### Control of mean nearest-neighbour distance in AlBAs2 (R3m) by pressure

The objective is a mean nearest-neighbour distance of 2.0810 Å for AlBAs2 (R3m), to within 0.0050 Å, by adjusting the pressure. Each run is a PBEsol calculation in GPAW 26.7.0. Calculations are available only at the following settings: 0, 5, 10, 15 and 20 GPa.

An initial run is made at 0 GPa and gives 2.1794 Å.

At this stage the result is too high. It is known that pressure usually brings the atoms closer together. The search therefore moves to 10 GPa, where the value is 2.1223 Å.

Drawing a straight line through the two most recent results gives an estimate of about 17.2 GPa. At 15 GPa, the nearest setting available, the value is 2.1000 Å.

The linear estimate based on the last two runs is approximately 19.3 GPa. The closest setting that can be used is 20 GPa, and it yields 2.0791 Å.

The result agrees with the target of 2.0810 Å within the tolerance, so no further runs are needed.